Selecting a crystal from crystals that contain zirconium by its band gap

The aim of this numerical experiment is to find, among 12 crystals that contain zirconium, one whose band gap is 3.22 eV within 0.20 eV. The band gap is calculated with PBE in CP2K, one candidate at a time. As a preliminary step, the crystal structures had been relaxed with PBEsol, and these structures were then used unchanged. The candidates are listed below together with their mean atomic mass, which is known beforehand.

```
candidate           mean atomic mass (u)
ZrCu (CsCl type)                      77
ZrNbMoN3 (P2_1/m)                     54
ZrHfS4 (Pmmn)                         66
Zr2HfVN2 (Amm2)                       73
Sr2ZrHfO6 (C2/m)                      54
Sr2ZrVO6 (P4/mmm)                     41
Zr5Nb (Pmm2)                          92
Ca2ZrPbO6 (Fm-3m)                     47
Sr4Zr3HfO12 (P4/m)                    50
Zr4HfO10 (R-3m)                       47
Zr2SiGeO8 (P3m1)                      34
Zr6AlSiC4 (P-6m2)                     54
```

In earlier results for crystals that contain zirconium, those with a higher mean atomic mass have mostly shown a smaller band gap, and the selection of candidates relies on this.

1. As the first candidate we take ZrNbMoN3. Its band gap comes out at 0.00 eV.
2. Since the result lies below the target, we turn to a crystal with a lower mean atomic mass, namely Zr2SiGeO8 at 34 u. It gives 3.84 eV.
3. The straight line through the last two results hits the target near 37 u in mean atomic mass. Of the crystals left, Sr2ZrVO6 is nearest, with 41 u. It comes out at 0.00 eV.

In total, three runs were carried out, and the search ends without locating the wanted crystal. From the trend in the results and the guiding rule, its mean atomic mass ought to lie between 34 u and 41 u, but the remaining candidates all fall outside this window. The nearest value found belongs to Zr2SiGeO8 and amounts to 3.84 eV.